### Matching the lattice parameter a of ZnAlAsSe (R3m) to a target value through the share of As replaced by Sb

The share of As replaced by Sb at which the lattice parameter a of ZnAlAsSe (R3m) reaches 4.0636 Å, within 0.0100 Å, is sought by calculations with r2SCAN+D3(BJ)-ATM in the unnamed plane-wave code. No settings other than 0, 33.3, 66.7 and 100 % were considered in the runs.

The search is started at 66.7 %, which gives 4.1344 Å. As the result is too high and its dependence on the setting is not yet known, 33.3 % is tried as a second point. It yields 4.0642 Å. This result lies within the tolerance, so no further runs are made.